**Which of the crystals that contain silicon has the wanted maximum zone-centre phonon frequency without LO shift?**

Our goal is a maximum zone-centre phonon frequency without LO shift of 814 cm⁻¹, within 20 cm⁻¹, among 17 crystals that contain silicon. We compute the maximum zone-centre phonon frequency without LO shift of one candidate after another with LDA in CP2K. From earlier calculations, each candidate has the following bulk modulus:

```
candidate	structure	bulk modulus (GPa)
Si3Ge5Sn2	Imm2	72.22
Si5Sn3	P-4m2	72.43
SiC	zinc blende	228.85
ZnSiN2	R-3m	263.66
Si3SnC4	P-43m	205.13
SiSn	wurtzite	66.19
Si3Ge3N8	R3	235.36
TiSiO4	Cmmm	275.18
Si2PbC3	I-4m2	186.84
TiNiSi	half-Heusler	186.38
SiGe	wurtzite	85.95
Si5Sn	I-4m2	85.20
Si3Sn5	P-43m	59.84
Si7Sn	P-43m	87.63
TiSiS4	P-4m2	35.64
TiSiC2	P-4m2	201.14
Si3PbC4	P3m1	191.56
```

Earlier results on crystals that contain silicon point to a trend: where the bulk modulus is higher, the maximum zone-centre phonon frequency without LO shift is mostly higher. This trend guides the choice.

Our first choice, Si3Ge5Sn2, yields 400 cm⁻¹. The value is too low. Next comes SiC, whose bulk modulus of 228.85 GPa is higher, and it gives 803 cm⁻¹. With this crystal the search is complete after two runs, since it is the one we are looking for.